Among 11 crystals of space group I-4m2 that contain oxygen, the aim is to find one with a band gap of 2.796 eV, within 0.100 eV, by calculating the band gap with WC in SIESTA 5.4.2 for one candidate after another. The crystal structures had been relaxed with PBE before these calculations. The table below lists the mean atomic mass, already known, for each candidate.

| candidate | mean atomic mass (u) |
|---|---|
| TiNbO4 | 34.13 |
| La2Ti3ZnO10 | 40.42 |
| LaNbSi2O8 | 34.66 |
| LuNbGe2O8 | 45.09 |
| LuNbSi2O8 | 37.67 |
| ZrSi2GeO8 | 29.00 |
| ZrHfSi2O8 | 37.82 |
| ZrNbSi2O8 | 30.69 |
| LuNbSiGeO8 | 41.38 |
| ZrTiSi2O8 | 26.94 |
| TiVO4 | 27.13 |

For crystals of space group I-4m2 that contain oxygen, earlier results indicate that the band gap is mostly larger where the mean atomic mass is higher. The search uses this as a guide.

The search starts with La2Ti3ZnO10, which gives 2.027 eV.

The value falls short, so the choice falls on a higher mean atomic mass: LuNbGe2O8 (45.09 u) yields 2.798 eV.

Since this is within the tolerance of the target value, this crystal is the one that was looked for, found after two runs.